### Screening crystals that contain antimony by band gap

The question here is which of 9 crystals that contain antimony has a band gap of 1.569 eV, within 0.060 eV. The band gap is calculated one candidate at a time with HSE06+D3(BJ) in the unnamed code. For the relaxation of the crystal structures, PBEsol was used, a different method from the one behind these values.

Before the search starts, the mean atomic mass of each candidate is known. The values are given below.

```
candidate,mean atomic mass (u)
Al5SbAs2P2 (Imm2),46.8
B3Sb2P (P3m1),51.2
GaIn3Sb3N (Pmm2),99.2
Li4CuAuSb2 (R3m),66.5
La2TaSbO8 (Cm),59.0
Ga5SbAs2P2 (Imm2),68.2
Zr4Sb4C (I4/mmm),96.0
AlGa2SbP2 (Imm2),58.4
In5SbAs2P2 (Imm2),90.8
```

Among crystals that contain antimony, the band gap has mostly been found to decrease as the mean atomic mass becomes higher in earlier results, so this helped decide which candidate to try next. The first candidate is Li4CuAuSb2, and its band gap comes out as 0.547 eV. Since the result is below the target, a crystal with a lower mean atomic mass is chosen next. This is B3Sb2P, whose mean atomic mass is 51.2 u, and it gives 1.045 eV. This is too low, so the next candidate has a lower mean atomic mass: Al5SbAs2P2, with 46.8 u. It gives 1.562 eV. Al5SbAs2P2 reaches the target, with a value of 1.562 eV. In total, three runs were needed.